### Locating a prescribed change in volume per atom within antimony-doped crystals

Among 13 antimony-doped crystals, one with a change in volume per atom of 2.16 %, within 0.20 %, is wanted. Calculations with PBEsol in VASP treat one candidate at a time. The distance to the site's neighbours of each candidate has been calculated before. The table that follows reports these results.

| candidate | crystal structure | defect | mean distance to neighbours (Å) |
|---|---|---|---|
| SiSnC | P3m1 | Sb-doped, cell of 24 atoms | 2.19 |
| Si4Ge5Sn | Cm | Sb-doped, cell of 30 atoms | 2.65 |
| Al5GaAs6 | Pmm2 | Sb-doped, cell of 24 atoms | 2.60 |
| SiGeO4 | I4_1md | Sb-doped, cell of 36 atoms | 2.03 |
| ZrCo2Si2 | I4/mmm | Sb-doped, cell of 25 atoms | 2.42 |
| TaNb2C3 | P-3m1 | Sb-doped, cell of 24 atoms | 2.26 |
| Sc3AlN | Pm-3m | Sb-doped, cell of 35 atoms | 3.12 |
| Cd5HgTe3S3 | P3m1 | Sb-doped, cell of 36 atoms | 2.74 |
| InAuTe2 | R3m | Sb-doped, cell of 28 atoms | 2.64 |
| MgZn2Te3 | P3m1 | Sb-doped, cell of 24 atoms | 3.04 |
| HfGeO4 | I4_1/a | Sb-doped, cell of 24 atoms | 2.01 |
| NiSi2 | fluorite | Sb-doped, cell of 24 atoms | 2.46 |
| InGaZnO4 | R3m | Sb-doped, cell of 28 atoms | 2.19 |

Among antimony-doped crystals, a larger distance to the site's neighbours has in earlier results mostly gone together with a smaller change in volume per atom. The search draws on this tendency.

For Sb-doped Cd5HgTe3S3, the first candidate, the calculation yields -0.24 %.

The result falls short of the target. We therefore turn to Sb-doped TaNb2C3, whose distance to the site's neighbours of 2.26 Å is smaller. Its value is 2.11 %.

The tolerance is satisfied. The search ends with this crystal.